Crystals that contain titanium: screening for a target mean nearest-neighbour distance

We search 13 crystals that contain titanium for one with a mean nearest-neighbour distance of 1.94 Å, within 0.03 Å, and calculate the mean nearest-neighbour distance with PET-MAD-S 1.6 in UPET 0.3.1 for one candidate at a time.

The following table gives the known mean atomic mass for each candidate.

| candidate | mean atomic mass (u) |
|---|---|
| Zr2HfTiO8 (Cmmm) | 44.73 |
| HfTi2VSi8 (Cm) | 45.82 |
| Cs2TiCl6 (Fm-3m) | 58.49 |
| TiO2 (rutile) | 26.62 |
| Ti3TaZn2Si2 (C2/m) | 63.94 |
| TiAlMo2C2 (P6_3/mmc) | 48.46 |
| Ti2Ta3C5 (I4/mmm) | 69.86 |
| TiAg (C2/m) | 77.87 |
| HfTi2TaSi4Ge4 (C222) | 71.50 |
| KLaTi2O6 (P4/mmm) | 36.97 |
| Ti3MoSi3Ge (Pmm2) | 49.55 |
| TiTa5C6 (Cmmm) | 85.39 |
| Ti2Al10W3Mo (P4mm) | 63.31 |

The search relies on earlier results for crystals that contain titanium, in which a higher mean atomic mass mostly comes with a larger mean nearest-neighbour distance. Our first calculation, for HfTi2TaSi4Ge4, yields a mean nearest-neighbour distance of 2.59 Å. We are above the target and move to a lower mean atomic mass: KLaTi2O6, at 36.97 u, yields 2.11 Å. To bring the value down, we take TiO2, a crystal with a lower mean atomic mass of 26.62 u. The result is 1.95 Å. The result identifies this crystal as the one sought, which completes the search.